The target is a band gap of 3.84 eV for La2O3 (P-3m1), with a tolerance of 0.02 eV. We vary the share of La replaced by Y and compute each setting with PBEsol in CP2K. The setup permits runs at 0, 25, 50, 75 and 100 %. No intermediate or further settings enter the calculation.

Starting at 50 %, we find 3.87 eV.

Too high. A single run gives no direction, so we add a run at 25 %, which yields 3.79 eV. No setting meets the tolerance. The results for 25 % and 50 %, which are neighbours, bracket the target of 3.84 eV. We report 50 %, with 3.87 eV, as the closest, and linear interpolation places the target near 41 %.